## Density of EuAl2Si2 (P-3m1) as a function of biaxial strain in the (0001) plane

Target: a density of 4.05 g/cm³ for EuAl2Si2 (P-3m1), to within 0.01 g/cm³. Variable: biaxial strain in the (0001) plane. Calculations: PBEsol, VASP 6.6.1. Calculations are available only at 0, +1.2, +2.4 and +3.6 %.

Starting at 0 %, the value obtained is 4.23 g/cm³.

It is known that stretching a crystal usually lowers its density. As the value so far is too high, the search continued with +1.2 %. The result was 4.17 g/cm³.

A straight line through the last two runs reaches the target at about +3.6 %. The nearest available setting is +3.6 %, which gives 4.05 g/cm³.

This satisfies the tolerance for the target value 4.05 g/cm³, and the search ends after three runs.